Screening crystals that contain zirconium by shear modulus

We have been working through 10 crystals that contain zirconium to find one with a shear modulus of 90.88 GPa, within 3.00 GPa, by calculating the shear modulus of each candidate in turn with PET-OMat-S in UPET 0.3.1. The table below lists the formation energy of the candidates, taken from calculations carried out earlier.

```
candidate,structure,formation energy (eV/atom)
ZrHf7Si8,C2,-0.8286
Zr2TiN3,P2/m,-1.7561
ZrSi2GeSn2N8,Pm,-0.4376
ZrV3Si4,Pm,-0.4864
ZrHf2PdSi4,Pm,-0.6362
MgZr4AlC2,P-6m2,-0.6039
Zr2NbGe6,C222,-0.4783
ScZrN2,Pmmn,-1.9335
ZrTiVN3,P3m1,-1.4854
ZrTiSi2,P2_1/m,-0.8252
```

For crystals that contain zirconium, previous results indicate that the shear modulus tends to be lower where the formation energy is higher, and the choice of the next candidate followed this trend.

A first calculation, for Zr2NbGe6, yielded a shear modulus of 79.08 GPa. This is too low, so we turned next to a crystal with a lower formation energy, namely ZrHf2PdSi4, whose formation energy is -0.6362 eV/atom. It gave 50.00 GPa. With ZrHf2PdSi4, the result moved away from the target instead of toward it, a reminder that the formation energy does not decide everything. The search continued. With the value below the target, we moved to ZrTiVN3, whose formation energy of -1.4854 eV/atom is lower, and found 126.60 GPa. Since the value lay above the target, the next candidate was ZrHf7Si8, which has a higher formation energy of -0.8286 eV/atom, and its calculation returned 89.21 GPa. The search therefore stopped with this crystal as the one being looked for.